At which biaxial strain in the (010) plane does the in-plane stress of Si3GeSn4 (Pmm2) come to −3.107 GPa, within 0.300 GPa? Calculations with r2SCAN in GPAW 26.7.0 answer this. The data set covers -2.4, -1.2, +1.2 and +2.4 % and no intermediate settings.

First, at +2.4 %: 2.888 GPa.

It is known that more stretching needs more tensile stress. With the current value too high, the next setting is +1.2 %, and it gives 1.556 GPa.

Following a straight line through the last two points, the target should be reached near −3.0 %. At −2.4 %, the closest available setting, the result is −3.316 GPa.

Since this lies within the tolerance of the target, no further runs are needed.